## Screening crystals of space group R3 that contain silicon for a target elastic constant C12

One by one, 9 crystals of space group R3 that contain silicon can be calculated with PET-OMat-S in UPET. The question is which of them has an elastic constant C12 of 116 GPa, within 2 GPa.

Earlier calculations give the formation energy of each candidate, as listed below.

```
candidate   formation energy (eV/atom)
Si3Pb3N8                          0.21
Si3Ge3N8                         −0.54
Co3PdSi3Ge                       −0.41
Co3NiSi3Ge                       −0.46
Si3Sn3N8                         −0.26
Co3PtSi3Ge                       −0.43
Fe4Si3Ge                         −0.38
CrFe3Si4                         −0.44
V3NiSi4                          −0.43
```

A pattern from earlier results for crystals of space group R3 that contain silicon helps here: those whose formation energy is higher mostly have an elastic constant C12 that is lower. Calculated first, Si3Ge3N8 yields an elastic constant C12 of 133 GPa. That is too high, so the next candidate should have a higher formation energy: Fe4Si3Ge, at −0.38 eV/atom. It gives 115 GPa. This crystal meets the target, and the search stops here.